## Tuning the minimum direct gap of YScN2 (P4/mmm) by varying the thickness of a film with (110) faces

Goal: the thickness of a film with (110) faces at which YScN2 (P4/mmm) has a minimum direct gap of 0.444 eV, within 0.020 eV. Calculations with r2SCAN+rVV10 in VASP 6.6.1. Structures were relaxed beforehand with PBE. Runs are possible only at 4.7, 7.1, 9.5 and 11.8 Å.

At 9.5 Å the result is 0.500 eV.

The value is above target. One run does not show which way to go, so 7.1 Å is tried next, giving 0.538 eV.

Away from the target. Switching to the other side, 11.8 Å gives 0.446 eV.

This meets the target: 11.8 Å, with 0.446 eV, after three runs.

The runs are collected in the table below, earliest first.

| thickness (Å) | minimum direct gap (eV) |
|---|---|
| 9.5 | 0.500 |
| 7.1 | 0.538 |
| 11.8 | 0.446 |